## Search over the share of Se replaced by S for a target maximum zone-centre vibration frequency of MgSe (NiAs type)

The aim of this part was to find the share of Se replaced by S at which the maximum zone-centre vibration frequency of MgSe (NiAs type) reached 376.4 cm⁻¹, within 2.0 cm⁻¹. To answer this, calculations were run with PBEsol in VASP. We were able to run the calculations at 0, 16.7, 66.7, 83.3 and 100 % and at no other settings.

A first run was made at 83.3 %. It gave 405.6 cm⁻¹. The value was above the target. Since one run could not show the direction, a second run was made at 100 %, which gave 412.4 cm⁻¹.

A linear estimate based on the last two runs gave about 12 %. The run at the nearest available setting, 16.7 %, gave 376.8 cm⁻¹. Since this lay within the tolerance, no further runs were needed, and three runs had been made in total.